Biaxial strain in the (001) plane required for a target mean nearest-neighbour distance in TaNbAs2 (Imm2)

For TaNbAs2 (Imm2), runs with PET-OMat-S in UPET were used to locate the biaxial strain in the (001) plane that gives a mean nearest-neighbour distance of 2.6150 Å ± 0.0030 Å. Calculations are available only at the following settings: -2.4, -1.2, 0, +1.2 and +2.4 %.

The search begins at -2.4 %, where the result is 2.6071 Å.

As stretching a crystal usually moves its atoms apart, and the value obtained so far was too low, the search continued with -1.2 %. The result was 2.6205 Å.

Between the adjacent settings -2.4 % and -1.2 % the result passes 2.6150 Å, but neither setting gives a value within the tolerance. The best available is -1.2 %, which gives 2.6205 Å. Interpolating linearly between the two suggests that the target would be reached near -1.7 %.